The biaxial strain in the (0001) plane at which the mean nearest-neighbour distance of ScInN2 (P3m1) reaches 2.131 Å within 0.001 Å is sought. It is determined by PBE calculations with VASP. The settings available for runs are limited to 0, +1.2, +2.4 and +3.6 %.

The calculation at +3.6 % yields 2.151 Å. It is known that stretching a crystal usually moves its atoms apart. With the current value too high, +1.2 % was therefore chosen next, and 2.138 Å was obtained.

Linear estimation from the last two runs gives about −0.1 %. The run is made at 0 %, the closest available, with the result 2.132 Å. The target of 2.131 Å is thus met within the tolerance, and the search is concluded after three runs.